To find which of 14 films with (010) faces reaches a minimum direct gap of 3.9 eV within 0.1 eV, the candidates are calculated one by one with PBEsol in the unnamed code. The table below lists the mean nearest-neighbour distance of each candidate, taken from earlier calculations.

```
candidate        crystal structure    film  mean nearest-neighbour distance (Å)
Ge2SnTe2Se(010)                 Cm  10.4 Å                                 2.69
GaInN2(010)                     Cm   6.7 Å                                 1.94
MgHgS2(010)                     Cm  10.3 Å                                 2.43
SrN6(010)                     Fddd   5.7 Å                                 1.37
AlInP2(010)                 Pmc2_1  13.8 Å                                 2.41
AlIn4Sb5(010)                   Cm   9.1 Å                                 2.75
Lu2Se3(010)                   Immm   8.3 Å                                 2.71
NbAlO4(010)                   Pnc2  11.5 Å                                 1.85
SrSO3(010)                  P2_1/m  15.7 Å                                 1.74
Sc4AlGaN6(010)                C2/m   9.2 Å                                 2.05
Hg3SeS2(010)                    Cm   6.3 Å                                 2.51
AlIn2P3(010)                  Imm2  12.2 Å                                 2.42
ScAlIn2N4(010)                  Cm   5.1 Å                                 1.95
AlGaIn2As4(010)                 Cm  10.4 Å                                 2.49
```

Earlier results for films with (010) faces show that those with a larger mean nearest-neighbour distance mostly have a smaller minimum direct gap. This guides the choice among the candidates.

For ScAlIn2N4(010), the first candidate, the minimum direct gap comes out as 1.0 eV.

To bring the value up, the next candidate is SrN6(010), whose mean nearest-neighbour distance is smaller at 1.37 Å. The result is 4.0 eV.

Here the tolerance is met, and this crystal is the one that was looked for.